Using vdW-DF3-opt2 in Quantum ESPRESSO, we look through 9 crystals of space group P-4m2 one by one for a mean nearest-neighbour distance of 2.67 Å, within 0.02 Å. For every candidate, the mean atomic mass is known in advance and is listed below.

| candidate | mean atomic mass (u) |
|---|---|
| B2AsN | 27.6 |
| GaAgSe2 | 83.9 |
| ZrHfO4 | 55.6 |
| HgCdSe2 | 117.7 |
| MgZnS2 | 38.5 |
| AlCo2SiGe2 | 53.0 |
| GaAgTe2 | 108.2 |
| Ti2NiPtGe2 | 82.5 |
| Zn2SeS | 60.4 |

For crystals of space group P-4m2, previous results suggest that the mean nearest-neighbour distance is usually larger when the mean atomic mass is higher. This steers the search.

The search begins with Zn2SeS, giving 2.37 Å. The result is too low. Choosing a higher mean atomic mass, we take GaAgSe2, whose mean atomic mass is 83.9 u, and get 2.50 Å. The last two results, taken on a straight line, reach the target at a mean atomic mass of approximately 114.6 u. The candidate closest to this value is HgCdSe2 (117.7 u), for which the result is 2.67 Å. HgCdSe2 meets the target with 2.67 Å, after three runs in all.